# Finding the pressure that gives NaBr2F (P4/mmm) a chosen lattice parameter c

Calculations with LDA in GPAW 26.7.0 are used to find the pressure at which the lattice parameter c of NaBr2F (P4/mmm) comes to 7.1611 Å, within 0.0020 Å. Calculations can be run only at the settings 0, 0.5, 1 and 1.5 GPa, so the answer has to be taken from among these values.

A first run is made at 0 GPa. It gives 7.1917 Å. It is known that pressure usually shortens the lattice parameters. As the value obtained so far is too high, the search moves to 1 GPa, and the result there is 7.1606 Å. The target, 7.1611 Å, is reached within the tolerance, so the search ends. Interpolated between the runs, the setting that gives exactly 7.1611 Å is close to 0.984 GPa.